The question is which pressure gives Sc4AlN5 (I4/mmm) a change in volume per atom of -1.150 %, allowing a deviation of 0.200 %. I answer it with the unnamed plane-wave code, at the r2SCAN level. Calculations can be done at 2.5, 5, 7.5 and 10 GPa and at no other settings.

A first calculation at 10 GPa yields -4.146 %. I began at an extreme setting, and the value came out too low. That leaves the settings on a single side, and of these I take 7.5 GPa next. The result is -3.190 %. On a straight line through the last two runs the target lies at about 2.2 GPa, so I go to 2.5 GPa, the nearest setting on offer. It gives -1.123 %. This result lies close enough to -1.150 %, and the search ends after three runs.